To find the pressure at which the volume per atom of TiGe2O6 (C222) comes to 17.2 Å³ (within 0.1 Å³), I ran PBEsol calculations in VASP. Settings other than 0, 2.5, 5 and 7.5 GPa could not be run, so only those values are covered.

At 0 GPa, the first calculation comes out at 17.7 Å³.

So far the result is too high, and pressure lowers the volume per atom. That points to 2.5 GPa, and running it gave 17.2 Å³. That matches 17.2 Å³ within tolerance, so the search is done.